**A target surface energy among films with (10-10) faces**

This workflow searches 11 films with (10-10) faces for one whose surface energy equals 1.452 J/m² to within 0.100 J/m², calculating candidates one after another with PET-MAD-S 1.6 in UPET. Each candidate's mean nearest-neighbour distance has been calculated before, and the table below summarizes these results.

| candidate | crystal structure | film | mean nearest-neighbour distance (Å) |
|---|---|---|---|
| Li2HfF6(10-10) | P-31m | 4.3 Å | 1.93 |
| CuPtSn2(10-10) | P-3m1 | 10.6 Å | 2.63 |
| CdSe(10-10) | wurtzite | 11.4 Å | 2.60 |
| CuAuSb2(10-10) | P-3m1 | 11.3 Å | 2.65 |
| TiTa2C3(10-10) | P-3m1 | 5.4 Å | 2.01 |
| CsZrBr3(10-10) | P6_3/mmc | 13.8 Å | 2.96 |
| ZrTi(10-10) | P-3m1 | 7.9 Å | 2.89 |
| ZrHf5N6(10-10) | P-62m | 14.2 Å | 2.21 |
| HfTi2N3(10-10) | P-3m1 | 8.0 Å | 2.03 |
| Nb2CN(10-10) | P-3m1 | 10.4 Å | 2.18 |
| AgPt(10-10) | R-3m | 4.9 Å | 2.68 |

Earlier results for films with (10-10) faces indicate that a larger mean nearest-neighbour distance mostly goes with a lower surface energy, and the workflow uses this to choose among the candidates.

Starting the search, TiTa2C3(10-10) is calculated first and gives 3.966 J/m².

Since the result lies above the target, a crystal with a larger mean nearest-neighbour distance is taken next: AgPt(10-10), at 2.68 Å, which gives 1.496 J/m².

This crystal satisfies the target within the tolerance, which ends the search after two runs.